To find the share of Co replaced by Ni at which CoSi2 (fluorite) has a Debye temperature of 584.34 K within 3.00 K, runs at several settings are calculated with PET-OMAD-S in UPET 0.3.1. Calculations are available only at 0, 25, 50, 75 and 100 %.

The calculation at 75 %, the first in the series, gives 535.67 K. Too low so far. A second run at 50 % is needed to see which way to go, and it gives 566.24 K. A straight line through the last two runs reaches the target at about 35 %. The nearest available setting is 25 %, which gives 575.34 K. Drawing a straight line through the last two results puts the target near 0 %. The run is made at 0 %, the nearest available setting, and gives 582.27 K. The target is reached within the tolerance, and the search finishes here.